Which of 12 crystals that contain aluminium has an estimated Vickers hardness of 6.18 GPa, within 0.30 GPa? Runs with PBE in VASP test one candidate at a time.

The candidates and their mean nearest-neighbour distance, as known from earlier calculations, are as follows.

| candidate | mean nearest-neighbour distance (Å) |
|---|---|
| Al4As3P (Amm2) | 2.436 |
| Al2GaSbAs2 (I-4m2) | 2.534 |
| Al2Ga3InSb6 (P3m1) | 2.705 |
| Al5GaAsP5 (Pmm2) | 2.390 |
| Al2InAs3 (Cmc2_1) | 2.510 |
| AlN (zinc blende) | 1.906 |
| AlBP2 (P-4m2) | 2.126 |
| InAlSb2 (P3m1) | 2.744 |
| AlBAs2 (P3m1) | 2.203 |
| Al4SbP3 (Amm2) | 2.423 |
| AlGa3P4 (P-4m2) | 2.382 |
| Al4Sb2AsP (Cm) | 2.498 |

The choice uses a trend seen before in crystals that contain aluminium. Crystals of this kind with a larger mean nearest-neighbour distance mostly have a lower estimated Vickers hardness.

Start with AlBAs2. The run gives 8.74 GPa. The last result is too high, so the search moves to a larger mean nearest-neighbour distance. AlGa3P4 (2.382 Å) gives 7.59 GPa. A linear estimate places the target near a mean nearest-neighbour distance of 2.601 Å. The next candidate is Al2GaSbAs2 (2.534 Å), the closest of those remaining, with a result of 5.30 GPa. A straight line through the last two results puts the target at a mean nearest-neighbour distance of about 2.476 Å. Of the candidates left, Al4Sb2AsP comes nearest with 2.498 Å, and it gives 5.27 GPa. The result of Al4Sb2AsP contradicts the rule of thumb. It lies further from the target. The mean nearest-neighbour distance is not the only factor. The search goes on. To bring the value up, Al4As3P is chosen for its smaller mean nearest-neighbour distance (2.436 Å). Result: 6.28 GPa. With 6.28 GPa, Al4As3P meets the target. The search ends after five runs.